This search goes through 15 crystals of space group P-4m2 to find a maximum zone-centre phonon frequency without LO shift of 634 cm⁻¹, within 20 cm⁻¹. One candidate is calculated at a time, using r2SCAN in VASP 6.6.1. The table below gives the volume per atom of every candidate, taken from earlier calculations.

```
candidate	volume per atom (Å³)
Cd4TeS3	27.67
B2AsP	12.63
In2PN	20.25
GaBN2	8.43
ScAl5N6	11.04
ScAl2Ga3N6	11.56
Si7C	17.36
ScIn5N6	15.46
InBP2	17.83
Si3Ge	20.74
AlInBi2	35.23
AlGaIn2Sb4	32.08
In4AsP3	26.40
GaAlAs2	22.83
Al2GaIn3Sb6	32.13
```

The search relies on a trend seen in earlier results for crystals of space group P-4m2. Those with a larger volume per atom mostly have a lower maximum zone-centre phonon frequency without LO shift.

Si3Ge is calculated first. The result is 494 cm⁻¹. The result is below the target. A crystal with a smaller volume per atom is next, ScIn5N6 at 15.46 Å³, and it gives 629 cm⁻¹. The result meets the target value 634 cm⁻¹. This crystal is the one sought, found after two runs.